Protocol: selecting one of the crystals that contain iron by its density of states near the Fermi level

Using VASP with PBEsol, I determine which of 13 crystals that contain iron has a density of states near the Fermi level of 0.51 states/eV per atom, to within 0.02 states/eV per atom, by calculating one candidate after another. Before starting, I collect the known mean nearest-neighbour distance of each candidate from earlier calculations in a table.

```
candidate                 mean nearest-neighbour distance (Å)
FeNi3 (C2/m)                                            2.458
FeNiB2 (Amm2)                                           1.951
YFeO3 (cubic perovskite)                                2.016
MnFeGe (P6_3/mmc)                                       2.413
Mn2Fe5Co3 (P4/mmm)                                      2.412
CsFe2As2 (I4/mmm)                                       2.563
Fe3Pt5 (Pm)                                             2.595
CsFe2SiAs (I4mm)                                        2.543
Fe2CoRh (Heusler)                                       2.503
Ca2FeCuO4 (P4/mmm)                                      2.037
MnFeSb2O6 (R3)                                          1.970
Fe5Co2Ni3 (P4/mmm)                                      2.473
Fe6Ru (C2/m)                                            2.422
```

Guide for the search: among crystals that contain iron, earlier results show that a larger mean nearest-neighbour distance mostly comes with a higher density of states near the Fermi level. Run 1: FeNiB2, with a density of states near the Fermi level of 0.46 states/eV per atom. The value is below the target. I move to YFeO3, whose mean nearest-neighbour distance is larger (2.016 Å), and obtain 0.50 states/eV per atom. This is the crystal sought. The search is complete.